A target minimum optical phonon frequency among crystals of space group Cm

Which of 11 crystals of space group Cm has a minimum optical phonon frequency of 127.95 cm⁻¹, within 4.00 cm⁻¹? The minimum optical phonon frequency is calculated for one candidate at a time with PET-OMat-S in UPET 0.3.1.

Known bulk moduli from earlier calculations, one per candidate:

```
candidate    bulk modulus (GPa)
TiTa5C2N4                284.64
ScAl2In3N6               139.58
Al5AsP3N                  86.16
ZrSi5Ge4C2                87.74
Sc3AlGa2N6               129.12
AlB3AsN3                 144.20
Hf4TeSe2S5                41.88
Ta2CrW3C6                335.82
Al3Ga3As2N4              114.64
Zr3Hf2MoN6               249.90
Al4As2PN                  85.21
```

Earlier results for crystals of space group Cm show that those with a higher bulk modulus mostly have a higher minimum optical phonon frequency. This guides the choice.

Al4As2PN is calculated first and gives 75.64 cm⁻¹. This is too low, so the next candidate has a higher bulk modulus: Zr3Hf2MoN6, at 249.90 GPa. It gives 128.36 cm⁻¹. The result meets the target, so this crystal ends the search.